Which of 14 crystals of space group I4/mcm has a volume per atom of 16.13 Å³, within 0.50 Å³? We calculate the volume per atom one candidate at a time with PBE in VASP.

We start from the known mean atomic mass of all candidates:

| candidate | mean atomic mass (u) |
|---|---|
| Zr5CrSb2 | 94 |
| Ta2Ir | 185 |
| Lu5Ni2Bi | 150 |
| MnCr4B2As | 45 |
| Nb5Sn3 | 103 |
| Fe5Si2B | 43 |
| LuInO3 | 68 |
| BaMn9Ge4 | 66 |
| Ca5CdNi2 | 54 |
| BaNi4Cu5Ge4 | 70 |
| Mn4NiSb2 | 75 |
| Ni3SiB | 43 |
| Er5Ni2Sb | 134 |
| SmCr4Ge2 | 72 |

We let earlier results guide the choice: for crystals of space group I4/mcm, the volume per atom is mostly larger where the mean atomic mass is higher.

A first calculation for LuInO3 yields 13.32 Å³.

Too low, so we turn to a higher mean atomic mass and pick Zr5CrSb2 (94 u). The result is 21.51 Å³.

A straight line through the last two results places the target at a mean atomic mass of about 77 u. Among the remaining candidates, Mn4NiSb2 comes nearest, with 75 u, and gives 16.76 Å³.

Fitting a straight line to the last two results places the target at a mean atomic mass of about 72 u. SmCr4Ge2, at 72 u, is the closest of those left, and its result is 16.39 Å³.

The result satisfies the target 16.13 Å³, so the search ends here. It takes four runs.